Task: find the pressure that brings the minimum direct gap of Ga3In4Sb4As3 (Cm) to 0.63 eV. The result may deviate by 0.02 eV. We compute with HSEsol in VASP 6.6.1. The geometry of each crystal was first relaxed with r2SCAN. We can run the calculation at 0, 1.5, 3 and 4.5 GPa, and at no other setting.

The search begins at 1.5 GPa. This gives 0.48 eV. The value is too low. With one run, the direction is unclear. We add a run at 4.5 GPa, with result 0.77 eV. The linear estimate from the last two runs is about 3.1 GPa. We run the nearest setting, 3 GPa. The result is 0.63 eV. That lies within the tolerance. The search took three runs.